The task is to find the biaxial strain in the (110) plane at which the minimum optical phonon frequency of SiO2 (I-42d) reaches 109.3 cm⁻¹, within 3.0 cm⁻¹. Calculations with PBEsol in the unnamed plane-wave code answer this. Calculations are available only at 0, +1.5, +3 and +4.5 %.

Run 1 is at 0 % and gives 130.7 cm⁻¹. The first run used an extreme setting. Its value was too high. Only settings on one side remain. The next run uses +1.5 %. It gives 117.6 cm⁻¹.

The straight line through the last two points gives +2.5 %. The nearest possible setting is +3 %. There the value is 104.1 cm⁻¹. The search ends without a match. The results for the adjacent settings +1.5 % and +3 % bracket the target of 109.3 cm⁻¹. Both miss the tolerance. The nearer result is 104.1 cm⁻¹, from +3 %. A straight line between them crosses the target at about +2.4 %.